### Dependence of the density of TiTa2NbN4 (P3m1) on the biaxial strain in the (0001) plane

At which biaxial strain in the (0001) plane does the density of TiTa2NbN4 (P3m1) come to 11.233 g/cm³, within 0.010 g/cm³? I answered this with calculations using PBEsol in the unnamed plane-wave code. Only -0.5, 0, +0.5 and +1 % can be used as settings.

Starting at 0 %, I obtain 11.405 g/cm³. I found the value to be too high. As stretching a crystal usually lowers its density, the next setting to try was +1 %, and it gave 11.239 g/cm³. The value is within the tolerance, so the search was complete after two runs.